Sc2GaIn2N5 (R3m): which pressure gives a density of 6.64 g/cm³, to within 0.03 g/cm³? Calculations with PET-OMat-S in UPET 0.3.1 should answer this. We are restricted to 0, 5, 10 and 20 GPa. Any other setting cannot be run.

The first calculation, at 20 GPa, comes out at 7.09 g/cm³. The result is too high, and pressure raises the density. Moved to 5 GPa accordingly, which gives 6.65 g/cm³. This is close enough to 6.64 g/cm³, so the search ends here, after two runs.